At what biaxial strain in the (001) plane does the in-plane stress of BaSrZrHfO6 (F-43m) reach 7.227 GPa, to within 0.800 GPa? We answer this with calculations using r2SCAN in VASP. Only the settings -2, -1, +1 and +2 % are open to calculation, and no values in between can be tried.

The search opens with a run at -2 %, which gives -8.705 GPa.

So far the value is too low. Physics gives a clear hint here: more stretching needs more tensile stress. Following that hint, we move to -1 % and obtain -4.118 GPa.

Right direction, not far enough. At +2 %, one step further, the result is 6.985 GPa.

This is within the tolerance, and the search ends here after three runs.